This part of the data set records a search for the biaxial strain in its plane that brings the minimum direct gap of BiSb3Te3Se3 (single layer) to 1.244 eV, to within 0.007 eV, using calculations with HSE06@PBE in GPAW 26.7.0. Structural relaxation was done in a separate, earlier step with PBEsol, and the values here were computed on the resulting structures. The settings available for runs are -1.2, 0, +1.2 and +2.4 %, and each run uses exactly one of them.

At +2.4 %, the starting point, the calculation yields 1.187 eV.

The search began at one end of the settings, where the result turned out too low. Only one direction was left open after that, and the following run, at +1.2 %, gave 1.240 eV. With 1.240 eV at +1.2 %, the target is met, after two runs in total.